The search determines the pressure at which the mean nearest-neighbour distance of Be3AlBi2P (P-6m2) reaches 2.308 Å to within 0.004 Å, using PBE calculations in VASP 6.6.1. The runs are restricted to 0, 2, 4 and 8 GPa.

The first run, at 4 GPa, gives 2.346 Å.

The value so far is too high. Since pressure usually brings the atoms closer together, the next run uses 8 GPa, which gives 2.310 Å. The target of 2.308 Å is thus met within the tolerance.